Finding the biaxial strain in its plane that gives MoSeS (single layer) a target minimum direct gap

For MoSeS (single layer), I need the biaxial strain in its plane that brings the minimum direct gap to 1.59 eV, within 0.02 eV. The runs use PBEsol in VASP. My choice is limited to -2, -1, 0, +1 and +2 %.

Starting point 0 %. Result: 1.71 eV. Too high, direction unknown. I try -2 % and get 1.95 eV. The last two points, joined by a straight line, put the target near +1.0 %. Closest available: +1 %. It gives 1.59 eV. This result is within the tolerance, so no further runs are needed.